At which biaxial strain in the (001) plane does the density of Fe2Ni5Pd4Pt (Pm) equal 10.979 g/cm³, within 0.010 g/cm³? EAM calculations in LAMMPS are used to answer this. Runs are available at 0, +0.75, +1.5 and +2.25 % and at no intermediate or further settings.

The first run, at 0 %, gives 11.162 g/cm³. The result so far is too high. Since stretching a crystal usually lowers its density, the next run used +0.75 %, which gave 11.075 g/cm³.

A straight line through the last two runs reaches the target at about +1.58 %. The nearest available setting is +1.5 %, which gives 10.982 g/cm³. The result is within the tolerance, which ends the search. In total, three runs were needed.